### Density among crystals of space group Amm2 that contain oxygen

The question considered here is which of 13 crystals of space group Amm2 that contain oxygen has a density of 6.70 g/cm³, within 0.10 g/cm³. The density is calculated for one candidate at a time with TPSS in VASP.

The candidates, together with their known mean atomic mass, are as follows:

| candidate | mean atomic mass (u) |
|---|---|
| Ba2TiSnO6 | 54 |
| ScTaPb2O6 | 74 |
| BaCaTi2O6 | 37 |
| ScTaSn2O6 | 56 |
| BaCaZr2O6 | 46 |
| Ba2HfTiO6 | 60 |
| Ba3Ti2SnO9 | 51 |
| ScTaGe2O6 | 47 |
| ScNbPb2O6 | 65 |
| Ba3HfTi2O9 | 55 |
| BaCaHf2O6 | 63 |
| ScPb2BiO6 | 76 |
| KLaTi2O6 | 37 |

The selection is guided by a trend found earlier for crystals of space group Amm2 that contain oxygen: those with a higher mean atomic mass tend to have a higher density. The first candidate is ScTaGe2O6, for which the density comes out as 5.80 g/cm³. This is too low, so a crystal with a higher mean atomic mass is taken next: ScTaSn2O6, whose mean atomic mass is 56 u. It gives 6.70 g/cm³. This value agrees with the target of 6.70 g/cm³ within the tolerance, so this crystal is the one sought.